# Finding the share of Sn replaced by Ge that gives Sn (diamond) the wanted volume per atom

The task here is to find the share of Sn replaced by Ge at which Sn (diamond) has a volume per atom of 37.25 Å³, allowing 0.60 Å³ either way. The calculations use PBE in the unnamed code. The settings at which I am able to carry out runs are 0, 12.5, 62.5, 87.5 and 100 %.

I begin at 87.5 %, which gives 25.42 Å³.

This falls short of the target. To learn which way the value moves, I need a second run, and at 12.5 % I get 35.10 Å³.

Going in the same direction, I try 0 % next, since the last step did not go far enough. It gives 36.85 Å³.

That is close enough to the target of 37.25 Å³, and I stop after three runs.